At which biaxial strain in the (11-20) plane does the minimum direct gap of ZnTe (P6_422) come to 1.180 eV, within 0.005 eV? This was determined from HSE06 calculations in VASP 6.6.1. Within this study, runs can be made at -3.6, -2.4, -1.2 and 0 % and at no other setting.

Starting from 0 %, we obtain 1.273 eV.

-2.4 % was tried next, because the first run, made at the end of the range of settings, gave a value that was too high and left candidates on one side only. It gave 1.233 eV.

Moving further in the same direction, to -3.6 %, yields 1.179 eV.

No further settings were tried, as this value falls within the tolerance. The search thus required three runs.